The question here: at what biaxial strain in the (100) plane does the strain normal to the plane of NiPtSi2 (Pmn2_1) reach -1.03 %, within 0.20 %? We answer it with PBE calculations in VASP. Keep in mind that the runs are limited to -1.6, -0.8, +0.8 and +1.6 %.

Our first calculation is at -0.8 %, and it gives 1.00 %.

The current value is too high. From physics, a crystal that is stretched in a plane usually gets thinner across it, so the search moves on to +0.8 %. The result is -0.98 %.

This lands close enough to -1.03 %, and we stop.